# Screening of films with (001) faces for a chosen ionisation energy

I searched 11 films with (001) faces for an ionisation energy of 8.0 eV within 0.3 eV. The ionisation energy of each candidate was computed individually with HSE06@PBE in GPAW 26.7.0. The crystal structures were relaxed beforehand with a different method, r2SCAN.

For each candidate, the band gap was already available from earlier calculations. These values are as follows.

```
candidate    crystal structure                     film  band gap (eV)
SnS2(001)                Fd-3m                    5.3 Å          2.221
ZnF2(001)               rutile                    6.3 Å          6.280
SnO2(001)                Fd-3m                   11.2 Å          2.650
AgCl(001)            rock salt                   13.6 Å          2.447
PbF2(001)             P4_12_12                    6.0 Å          5.396
KHgSe(001)                C2/m                   14.5 Å          1.393
BaO(001)             rock salt                    5.5 Å          3.112
Li4HN(001)              I4_1/a                    7.4 Å          1.897
CaZnF4(001)             I4_1/a                   11.0 Å          7.493
CsI(001)                     –  12 Å, Cs at the surface          4.779
PbTe(001)            rock salt                    9.7 Å          1.229
```

For films with (001) faces, earlier results indicate that the ionisation energy is mostly higher where the band gap is larger. I chose the candidates accordingly.

I began with CaZnF4(001), which gave 10.3 eV. To bring the value down, I chose PbF2(001), whose band gap is smaller at 5.396 eV. Its result was 7.1 eV. A straight line through the last two results put the target at a band gap of about 5.986 eV. Of the remaining candidates, ZnF2(001) came nearest (6.280 eV) and gave 10.0 eV. The search ended without a match. From the results so far and the rule that guided the search, the wanted crystal should have a band gap between 5.396 eV and 6.280 eV, yet none of the untried candidates falls in that range. The closest result was that of PbF2(001), at 7.1 eV.